The question was which of 12 crystals of three elements had an effective hole mass of 0.435 mₑ, within 0.020 mₑ. The effective hole mass was calculated with PBE in VASP 6.6.1, one candidate at a time.

Previous calculations supplied the band gap of all candidates, which are set out in the following table.

| candidate | structure | band gap (eV) |
|---|---|---|
| HfSiO4 | Pmmm | 1.86 |
| WPbO4 | P2_1/c | 2.64 |
| Cd4SeS3 | P-43m | 0.87 |
| Al4GaP5 | I-4 | 1.65 |
| Y2Te2S | P-6m2 | 0.77 |
| ScH2F | P4/mmm | 2.20 |
| Zr3TiSe8 | Amm2 | 0.51 |
| Al3Ga2Sb5 | Cm | 0.58 |
| Sc2GeS4 | I-4m2 | 0.52 |
| CaGeS2 | R-3m | 1.63 |
| ScInN2 | Pmmn | 1.66 |
| Mn2SO | R-3m | 0.56 |

Among crystals of three elements, a larger band gap had mostly gone with a larger effective hole mass in earlier results. The choice of candidates followed this trend.

1. For Al3Ga2Sb5, the first candidate, the effective hole mass was 0.095 mₑ.
2. The result fell short of the target, and a candidate with a larger band gap was chosen, Cd4SeS3 at 0.87 eV. This gave 0.246 mₑ.
3. Since the result was too low, the search moved to CaGeS2, a crystal with a larger band gap of 1.63 eV. Its value was 0.430 mₑ.

This crystal matched the target, and the search was complete after three runs.